To locate the thickness of a film with (11-20) faces giving a band gap of 2.91 eV (within 0.02 eV) for Mg2Zn2SeS3 (P3m1), a series of PBEsol calculations was run in VASP 6.6.1. The grid of settings comprised 3.9, 5.9, 7.9 and 9.8 Å only.

A first calculation was made at 7.9 Å and gave 2.67 eV. A second run was needed to determine the direction, because the value was too low. At 9.8 Å it gave 2.50 eV. The value had moved away from the target, so the search was reversed and continued at 5.9 Å, giving 2.71 eV. The change was in the right direction but insufficient. Continuing to 3.9 Å gave 2.90 eV. This lay close enough to the target of 2.91 eV, and the search stopped after four runs.